# ZrHf2S6 (single layer): the biaxial strain in its plane required for a given minimum direct gap

It was to be found at which biaxial strain in its plane the minimum direct gap of ZrHf2S6 (single layer) comes to 2.10 eV, within 0.03 eV. For this, calculations were run with HSE06@PBE in GPAW. The crystal structures had been relaxed with PBEsol before these calculations were made. Only -2, -1, 0, +1 and +2 % are available as settings for these runs.

A first run was made at -2 % and gave 1.98 eV.

Since the first run already used an extreme setting and its value came out too low, the search could only continue in one direction. The next run was made at 0 %, which gave 2.25 eV.

The last two runs, joined by a straight line, reach the target at about -1.1 %. The run at -1 %, the nearest available setting, gave 2.12 eV.

This agrees with the target of 2.10 eV within the tolerance. In total, three runs were made.